For Cd3TeS2 (P3m1), the task is to tune the biaxial strain in the (0001) plane until the mean nearest-neighbour distance is 2.5524 Å, within 0.0007 Å. Each setting is calculated with Stillinger-Weber in LAMMPS. The calculations can be done at -3, -2, -1 and 0 % and at no other settings.

The search begins at −2 %, with a result of 2.5575 Å.

Our current value was too high. Physics helps here: stretching a crystal usually moves its atoms apart. That fixes the side of the next setting, −3 %, and the run there gave 2.5520 Å.

The value is within the tolerance, and we stopped the search at this point, after two runs in total.

If we interpolate between the runs, the setting for exactly 2.5524 Å comes out near −2.93 %.